**Adjustment of pressure to reach the required lattice parameter c of Ca2TiSnO6 (Pmm2)**

Objective: find the pressure at which the lattice parameter c of Ca2TiSnO6 (Pmm2) reaches 4.0276 Å, within 0.0100 Å. Method: PBEsol calculations in VASP 6.6.1. The accessible settings are limited to 0, 4, 8 and 16 GPa.

The search starts at 0 GPa, which gives 4.1019 Å. Pressure usually shortens the lattice parameters. With the value too high, this points to 8 GPa as the next setting. Result: 3.9754 Å. By a linear estimate, the target lies at about 4.7 GPa. Running at the nearest available setting, 4 GPa, gives 4.0287 Å. This satisfies the tolerance, so no further runs are needed. Total: three runs.

All runs described above are listed below in the order in which they were made.

| pressure (GPa) | c (Å) |
|---|---|
| 0 | 4.1019 |
| 8 | 3.9754 |
| 4 | 4.0287 |